Question: which of 10 cadmium vacancies in crystals that contain sulfur has a defect formation energy of 3.131 eV, within 0.040 eV? The defect formation energy is calculated with SevenNet-0 in SevenNet 0.13.0, one candidate at a time. From earlier calculations, the maximum shift of a host atom is known for every candidate. It is listed below.

```
candidate   crystal structure                                               defect  max. shift of a host atom (Å)
Zn2Cd2HgS5                R3m           Cd vacancy (site 2 of 2), cell of 29 atoms                           0.25
Zn3Cd2Se4S                R3m          Cd vacancy (next to 4 Se), cell of 29 atoms                           0.34
ZnCdSeS                  P3m1           Cd vacancy (site 1 of 3), cell of 35 atoms                           0.37
Cd2HgSeS2                P3m1  Cd vacancy (next to 1 S and 3 Se), cell of 23 atoms                           0.29
Zn6Cd2SeS7               P3m1  Cd vacancy (next to 3 S and 1 Se), cell of 47 atoms                           0.31
CdS                  wurtzite                         Cd vacancy, cell of 35 atoms                           0.14
CdHgS2                    R3m                         Cd vacancy, cell of 27 atoms                           0.24
Cd3TeSeS                 P3m1  Cd vacancy (next to 1 S and 3 Te), cell of 23 atoms                           0.35
ZnCd5Se3S3               P3m1           Cd vacancy (site 1 of 5), cell of 35 atoms                           0.17
MgZn2Cd3S6                 Cm           Cd vacancy (site 3 of 3), cell of 23 atoms                           0.24
```

Among cadmium vacancies in crystals that contain sulfur, earlier results link the two properties. When the maximum shift of a host atom is larger, the defect formation energy is mostly lower. The choice follows this.

First candidate: the Cd vacancy in CdS, giving 3.433 eV. The result is above the target. So the next pick is the Cd vacancy in ZnCd5Se3S3, with a larger maximum shift of a host atom of 0.17 Å. It gives 3.151 eV. The tolerance is met, so this is the crystal we wanted.